## Tuning the minimum direct gap of LiBiO3 (R-3c) by varying the biaxial strain in the (0001) plane

For LiBiO3 (R-3c), a minimum direct gap of 0.830 eV is wanted, with a tolerance of 0.010 eV. The biaxial strain in the (0001) plane is changed from run to run, and the minimum direct gap is calculated each time with PBEsol in VASP. Calculations can be run only at the following settings: -3, -2, -1 and 0 %.

A value of 0.792 eV is found in the first run, which is made at 0 %. The first run was made at an end of the range, and the value obtained was too low. Only the settings on one side therefore remain, so -1 % is tried next. It gives 0.861 eV. The target of 0.830 eV lies between the results for the neighbouring settings -1 % and 0 %, but neither result is within the tolerance. No setting meets the target. The closest is -1 %, with 0.861 eV. A straight line between the two results reaches the target at about -0.6 %.